Among 9 crystals that contain germanium, one with a maximum zone-centre phonon frequency without LO shift of 114.46 cm⁻¹, within 10.00 cm⁻¹, is sought. The maximum zone-centre phonon frequency without LO shift is obtained with LDA in CP2K 2026.2, one candidate per run.

The following values of the volume per atom come from earlier calculations on the candidates.

```
candidate	structure	volume per atom (Å³)
ScGaGeTe4	R3m	26.8
ZnGeP2	I-42d	19.2
Si5Ge	I-4m2	19.9
GeBiSbSe4	I-4m2	25.7
K2Ge2Br3Cl3	P-4m2	28.4
SiGe9	R3m	21.6
ZnGeN2	P-6m2	12.3
GeBi2Te2Se2	R-3m	27.2
GeBiSbTe4	I-4m2	31.2
```

The candidates are crystals that contain germanium. For such crystals that contain germanium, earlier results link a larger volume per atom with a lower maximum zone-centre phonon frequency without LO shift in most cases. The choice relies on this link.

The first candidate is SiGe9, with a maximum zone-centre phonon frequency without LO shift of 399.33 cm⁻¹.

The result is too high, so the next candidate has a larger volume per atom: GeBiSbTe4, at 31.2 Å³. It gives 111.06 cm⁻¹.

After two runs, GeBiSbTe4 gives 111.06 cm⁻¹ and meets the target.